We looked for the thickness of a film with (100) faces at which the electron affinity of Cs2SnCl6 (Fm-3m) comes to 4.43 eV, allowing a tolerance of 0.02 eV. Each run used r2SCAN in VASP. Structures were relaxed with PBE first, and the properties were then calculated on those fixed structures with a different method. Bear in mind that we can only look at 3.8, 7.6, 11.4 and 15.2 Å, since those are the settings for which runs can be done here.

At 7.6 Å, the starting point, the result is 4.20 eV. Too low so far, and one point is not enough to choose a direction. The second run, at 15.2 Å, gives 4.44 eV. That is close enough to the target of 4.43 eV, and the search ends.